Suppose we need the lattice parameter a of CaAg2S2 (P-3m1) to be 4.197 Å, within 0.010 Å. Calculations with HSE06 in VASP tell us which pressure achieves this. Calculations are available only at the following settings: 0, 5, 10 and 20 GPa.

We begin at 20 GPa and obtain 3.955 Å. The value so far is too low. Since pressure usually shortens the lattice parameters, the next setting to try is 5 GPa, which gives 4.112 Å. From a linear estimate based on the last two runs, the target should be reached near -3.1 GPa. The closest setting we can use is 0 GPa, and it yields 4.199 Å. That is close enough to the target of 4.197 Å, and the search stops.